Target: a mean nearest-neighbour distance of 2.658 Å, within 0.030 Å, among 12 crystals of space group P-42m. Each candidate is calculated separately with MACE-MPA-0 in MACE 0.3.16.

The following table gives the mean atomic mass, known beforehand, for every candidate.

| candidate | mean atomic mass (u) |
|---|---|
| In2CdSe4 | 94.0 |
| Si6SnPb | 61.8 |
| AlGaB2As4 | 52.3 |
| CaBe6CdS8 | 28.9 |
| ZrHf2MoO8 | 56.0 |
| AlGaB2N4 | 21.8 |
| Hf2TiSnO8 | 54.3 |
| Ga2FeTe4 | 100.8 |
| Sc2CdSe4 | 74.0 |
| ScGa2InN4 | 44.4 |
| GaIn6BN8 | 55.1 |
| Ca2ZnCdO4 | 40.2 |

Trend for crystals of space group P-42m from earlier results: higher mean atomic mass, mostly larger mean nearest-neighbour distance. The search follows this trend.

1. First, ScGa2InN4 is calculated, giving 2.030 Å.
2. Too low. Moving to a higher mean atomic mass, In2CdSe4 (94.0 u) is calculated next and gives 2.656 Å.

This is within the tolerance of the target, so this crystal is the one sought.